Among 11 crystals of two elements, I searched for one whose electron mean free path at 300 K is 4 nm to within 1 nm. Each candidate was calculated separately with PBEsol in the unnamed plane-wave code. The Fermi velocity of each candidate is known from earlier calculations and is listed below.

<table>
<tr><th>candidate</th><th>structure</th><th>mean Fermi velocity (×10⁵ m/s)</th></tr>
<tr><td>IrW</td><td>P4/mmm</td><td>7.989</td></tr>
<tr><td>AlMo3</td><td>Immm</td><td>3.879</td></tr>
<tr><td>AgPt</td><td>WC type</td><td>8.587</td></tr>
<tr><td>ScCu2</td><td>I4/mmm</td><td>5.037</td></tr>
<tr><td>In2Au</td><td>antifluorite</td><td>11.398</td></tr>
<tr><td>AgPt</td><td>I4_1/amd</td><td>3.274</td></tr>
<tr><td>VAs</td><td>NiAs type</td><td>2.205</td></tr>
<tr><td>HfAl2</td><td>I4/mmm</td><td>5.695</td></tr>
<tr><td>Hf2C</td><td>CdI2 type</td><td>3.294</td></tr>
<tr><td>Pd3Pt</td><td>I4/mmm</td><td>2.698</td></tr>
<tr><td>YAl3</td><td>Cu3Au type</td><td>7.886</td></tr>
</table>

Earlier results for crystals of two elements show that those with a higher Fermi velocity mostly have a longer electron mean free path at 300 K. I use this to guide the choice.

I began with AgPt (I4_1/amd), whose electron mean free path at 300 K I calculated as 13 nm.

Since the value exceeds the target, I took VAs, whose Fermi velocity is lower at 2.205 ×10⁵ m/s. The result was 5 nm.

That matches the target of 4 nm within the tolerance, so this is the crystal I was after.